At which biaxial strain in the (0001) plane does the volume per atom of CaH2O2 (P-3m1) reach 10.79 Å³, within 0.02 Å³? This is answered with PBE+D3(BJ) calculations in CP2K 2026.2. The calculations are limited to -1.5, -0.75, 0, +0.75 and +1.5 %, and no other settings are possible.

Starting at 0 %, the value comes out as 10.67 Å³.
So far the result is too low. From physics we know that stretching a crystal usually gives it more volume. Following that, the next run is at +1.5 %, which gives 10.91 Å³.
The linear estimate from the last two runs is about +0.75 %. The nearest setting that can be used is +0.75 %. It gives 10.79 Å³.
The run at +0.75 % gives 10.79 Å³, close enough to 10.79 Å³. The search is finished after three runs.

For reference, here are the runs described above, listed in the order they were done.

```
strain (%),volume per atom (Å³)
0,10.67
1.5,10.91
0.75,10.79
```